Goal: among 12 films that contain phosphorus, find one with a work function of 4.80 eV within 0.05 eV. The work function is computed with PBEsol in GPAW for one candidate after another. The table below lists the mean nearest-neighbour distance of each candidate from earlier calculations.

| candidate | crystal structure | film | mean nearest-neighbour distance (Å) |
|---|---|---|---|
| SiGeP2(010) | Cm | 8.6 Å | 2.3110 |
| Mo2AsP(100) | Pmn2_1 | 4.9 Å | 2.4176 |
| PdP2(001) | C2/c | 5.0 Å | 2.2393 |
| Ta2AsP(100) | Imm2 | 8.4 Å | 2.4857 |
| Hf4NiP(101) | P4/mcc | 4.0 Å | 2.5860 |
| MnP(100) | Pnma | 10.3 Å | 2.2594 |
| BaRh2AsP(100) | I4mm | 7.9 Å | 2.5110 |
| SiP2(001) | Pa-3 | 11.4 Å | 2.2238 |
| Li2AuP(0001) | P6_3/mmc | 15.5 Å | 2.5146 |
| TiP(11-20) | P6_3/mmc | 6.9 Å | 2.3709 |
| LaRu2P2(101) | I4/mmm | 3.8 Å | 2.4181 |
| SrSiP(001) | – | 9 Å, Si at the surface | 2.4007 |

Earlier results for films that contain phosphorus show that those with a larger mean nearest-neighbour distance mostly have a smaller work function. This relation guides the choice among the candidates. First run: Mo2AsP(100), giving 4.62 eV. Since the result is below the target, I picked a crystal with a smaller mean nearest-neighbour distance: SrSiP(001), at 2.4007 Å. It gives 4.81 eV. That matches the target of 4.80 eV, and the search ends after two runs.